**How to screen crystals that contain oxygen for a target shear modulus**

This search goes through 8 crystals that contain oxygen to find one with a shear modulus of 52.2 GPa, within 3.0 GPa. The shear modulus is calculated with MACE-MPA-0 in MACE 0.3.16, one candidate at a time. The table below collects the volume per atom for all candidates, known from earlier calculations.

| candidate | structure | volume per atom (Å³) |
|---|---|---|
| LaLuAl2O6 | P-3m1 | 12.48 |
| Sc2Zn2AlGaO8 | Pm | 11.42 |
| LiCuOs2O6 | R32 | 10.25 |
| La2YScO6 | P-3m1 | 16.76 |
| Mg5Cd2O7 | R-3m | 10.75 |
| Zn3As2O8 | C2/c | 15.12 |
| ZrTiGe2O8 | Immm | 10.89 |
| Zr3Nb2O10 | C2/m | 11.08 |

Here a trend helps: among crystals that contain oxygen, a larger volume per atom mostly goes with a lower shear modulus, according to earlier results. This guides which candidate to try next.

1. We begin with ZrTiGe2O8. Its calculated shear modulus is 101.9 GPa.
2. Because the result is too high, we choose Zn3As2O8, whose volume per atom of 15.12 Å³ is larger. Its result is 18.8 GPa.
3. This is too low, so a crystal with a smaller volume per atom is taken next: LaLuAl2O6, with 12.48 Å³. It gives 60.2 GPa.

After three runs, it is time to take stock. The rule behind the search, together with the results we have, places the wanted volume per atom between 12.48 Å³ and 15.12 Å³. No candidate that is still untried lies in that range. Of everything computed, LaLuAl2O6 came nearest, at 60.2 GPa.